Task: find the biaxial strain in the (001) plane at which Si3Sn (P-4m2) has a strain normal to the plane of 1.30 %, give or take 0.20 %. Each run uses r2SCAN in VASP. The available settings are -3, -1.5, +1.5 and +3 %. No others can be run.

To begin, we take −3 %. This yields 2.30 %. The result so far is too high. Physics gives a guide here: a crystal that is stretched in a plane usually gets thinner across it. Following it, we choose −1.5 % and obtain 1.16 %.

This is within the tolerance, so the search ends. Between the runs, interpolation gives about −1.68 % for exactly 1.30 %.